## A target volume per atom among crystals of four elements

Among 12 crystals of four elements, we look for one whose volume per atom is 26.083 Å³, allowing 0.600 Å³. Each candidate's volume per atom is calculated in turn using rVV10 in VASP 6.6.1. For each candidate, the mean atomic mass is known in advance, as the following table shows.

| candidate | structure | mean atomic mass (u) |
|---|---|---|
| Ti4AlGeC2 | P-6m2 | 39 |
| ZrTaNb2N4 | P3m1 | 64 |
| AlBCS | P3m1 | 20 |
| Ni3PtSi3Ge | Pm | 66 |
| Ge4TeSe2S | Pm | 76 |
| GeBiSb3Se7 | P3m1 | 100 |
| MnCoNiPb | F-43m | 95 |
| Hf3Co3Si2Ge | P-6 | 93 |
| CrCoCuS4 | P222 | 43 |
| GeSnPb6Se8 | Cm | 129 |
| AgAuTcCl6 | R3 | 68 |
| TiTaTe2Se2 | P-6m2 | 107 |

For crystals of four elements, earlier results indicate that the mean atomic mass and the volume per atom mostly rise together, with a higher mean atomic mass going with a larger volume per atom. We let this guide the search. Beginning with GeSnPb6Se8, we find a volume per atom of 31.616 Å³. Since the result is above the target, we turn to a crystal with a lower mean atomic mass, namely TiTaTe2Se2 (107 u). It gives 25.726 Å³. The search is thus finished after two runs, since this crystal is the one we set out to find.